Which of 9 crystals of three elements reaches a refractive index of 2.77 within 0.05? I address this with PBEsol calculations in VASP, one candidate after another. For each candidate, earlier calculations provide the minimum direct gap, which I list below.

```
candidate          minimum direct gap (eV)
ScAuO2 (R-3m)                         1.82
Ag2SiF6 (Fm-3m)                       2.53
CsAg2Br3 (Cmcm)                       2.09
AlPO4 (I-4)                           5.74
LiS3I (P6_3)                          1.83
LiScO2 (Pnma)                         4.28
LiBC (P6_3/mmc)                       1.34
HfSnO3 (R3m)                          2.62
Cu3BrCl2 (I4/mmm)                     1.34
```

Since earlier results for crystals of three elements mostly pair a larger minimum direct gap with a lower refractive index, I use the minimum direct gap to pick which candidate to try.

I begin with LiBC and find a refractive index of 3.48. The value lies above the target, so I select Ag2SiF6, with a larger minimum direct gap of 2.53 eV. I find 1.64. Following a straight line through the last two results, the target should lie near a minimum direct gap of 1.80 eV. The closest remaining candidate, ScAuO2 at 1.82 eV, gives 2.76. I therefore take this crystal as the one I was looking for, since its result meets the target within the tolerance. In total I made three runs.